## Crystals that contain magnesium screened for a target effective hole mass

Using SIESTA 5.4.2 with LDA, the effective hole mass was computed candidate by candidate to find which of 12 crystals that contain magnesium comes to 0.506 mₑ within 0.040 mₑ. For every crystal, the structure entering these calculations had first been relaxed with HSE06.

For reference, the table below lists the band gap of all candidates, taken from earlier calculations.

\begin{tabular}{lrr}
\hline
candidate & structure & band gap (eV) \\
\hline
Ca2Mg4Se3S3 & P2/m & 2.5 \\
KMg4As2P & P4/mmm & 1.2 \\
MgSnSbP & I2\_12\_12\_1 & 0.4 \\
MgSnAsP & I2\_12\_12\_1 & 0.8 \\
CaMg2Se3 & P-3m1 & 2.3 \\
Ca2Mg4Se3S3 & P2/c & 2.4 \\
MgWN2 & P6\_3/mmc & 1.0 \\
Mg3Hg2Se5 & I-4m2 & 0.6 \\
MgZnSe2 & R3m & 1.6 \\
MgCN2 & R-3m & 3.7 \\
MgAlNO & Pmc2\_1 & 2.9 \\
Mg2AlAgS4 & Ama2 & 1.4 \\
\hline
\end{tabular}

For crystals that contain magnesium, earlier results indicate that the effective hole mass is mostly larger where the band gap is larger. This relation was used to choose candidates. First in line is MgSnSbP, yielding 0.130 mₑ. Below target. Next is Mg2AlAgS4, chosen for its larger band gap (1.4 eV), with the result 0.687 mₑ. Joining the last two results by a straight line gives an estimated band gap of about 1.1 eV, and KMg4As2P, with 1.2 eV, is the closest candidate left. Its result is 0.632 mₑ. A linear estimate from the last two results places the target near a band gap of 0.7 eV, so Mg3Hg2Se5, at 0.6 eV the closest among those left, is calculated next. It yields 0.283 mₑ. From a straight line through the two most recent results, the target corresponds to a band gap of roughly 1.0 eV. The nearest remaining candidate, MgWN2 (1.0 eV), gives 0.351 mₑ. At the end of the search, no candidate matched. The results so far, combined with the rule that guided the selection, narrow the expected band gap to values between 1.0 eV and 1.2 eV. No candidate left untried falls within these bounds. The closest result, 0.632 mₑ, was obtained for KMg4As2P over five runs in total.